**Finding the share of Ni replaced by Co that gives YNi5 (P6/mmm) a wanted net spin moment per atom**

The task: find the share of Ni replaced by Co at which YNi5 (P6/mmm) has a net spin moment per atom of 1.09 μB, to within 0.03 μB. Each run is a revPBE calculation in FLEUR MaX-R8.1. All structures had first been relaxed with a separate method, PBEsol. The choice is limited to 0, 20, 60, 80 and 100 %, the only settings at which runs can be made.

Start with 0 %: the result is 0.23 μB.
The first result, taken at an end of the range, was too low. That leaves settings on one side only, so we go on with 20 %, which yields 0.45 μB.
A linear estimate from the last two runs points to about 78 %, so we run at 80 %, the closest setting, and get 0.99 μB.
From the last two runs, a linear estimate puts the target at about 91 %. At 100 %, the nearest available setting, the result is 1.16 μB.
Here the search ends without a match. The results for 80 % and 100 % bracket 1.09 μB, but neither is close enough. The best available is 100 %, giving 1.16 μB. Straight-line interpolation puts the target at about 92 %.